The aim is to find the biaxial strain in the (111) plane that gives NbC (rock salt) a Fermi velocity of 8.115 ×10⁵ m/s, to within 0.010 ×10⁵ m/s. We run calculations with PBEsol in the unnamed plane-wave code to find it. Only the following settings are possible for the runs: -0.8, 0, +0.8 and +1.6 %.

The first run is at -0.8 %. It gives 8.258 ×10⁵ m/s.
The search started at one end of the range, and the result was too high. That leaves only the settings on one side. I chose 0 % for the next run. The result was 8.233 ×10⁵ m/s.
The direction was right, but the step was too small. A run at +0.8 %, further along, gives 8.109 ×10⁵ m/s.
This is within the tolerance, and the search is finished.
Between the runs, interpolation gives about +0.761 % for exactly 8.115 ×10⁵ m/s.